### How we set the lattice parameter a of CF4 (C2/c) by changing the pressure

What we set out to find was the pressure that brought the lattice parameter a of CF4 (C2/c) to 7.8552 Å within 0.0300 Å, using r2SCAN+D3(BJ)-ATM calculations in the unnamed code. Only the settings 0, 2, 4 and 8 GPa are admissible for the calculations.

The first run, at 0 GPa, gave 8.3586 Å.
At this point the value was too high. We knew that pressure usually shortens the lattice parameters, so we moved to 2 GPa, which gave 8.0255 Å.
That step went the right way but not far enough, so we went further, to 4 GPa. It gave 7.8748 Å.
This was close enough to 7.8552 Å, so no further runs were needed.